Using PBEsol in Quantum ESPRESSO, we search for the biaxial strain in the (0001) plane at which the mean nearest-neighbour distance of Al2AsP (R3m) lies within 0.001 Å of 2.408 Å. Runs are available only at 0, +1, +2 and +3 %, and no intermediate settings may be used.

The first run, at 0 %, gives 2.391 Å. At this stage the value is too low. It is known that stretching a crystal usually moves its atoms apart, and so the setting +2 % should bring the value closer to the target. The run gives 2.407 Å. Since this is close enough to the target of 2.408 Å, no further runs are needed.